### Finding the pressure at which Pd2Ru3Si3Ge2 (Cmmm) reaches a target lattice parameter a

To answer at which pressure the lattice parameter a of Pd2Ru3Si3Ge2 (Cmmm) reaches 4.210 Å within 0.002 Å, runs with PBEsol in the unnamed plane-wave code are carried out. Only the settings 0, 1.5, 3 and 4.5 GPa were available for the runs.

A first run is made at 0 GPa and gives 4.224 Å.

It is known that pressure usually shortens the lattice parameters. With the present value too high, the next run therefore uses 3 GPa, which yields 4.206 Å.

The target lies between the results at 0 GPa and 3 GPa, so the next run is at 1.5 GPa, between the two. It gives 4.215 Å.

Neither of the adjacent settings 1.5 GPa and 3 GPa meets the tolerance, although the target of 4.210 Å lies between their results. The closest result belongs to 3 GPa, with 4.206 Å. A linear estimate between the two puts the crossing at roughly 2.3 GPa.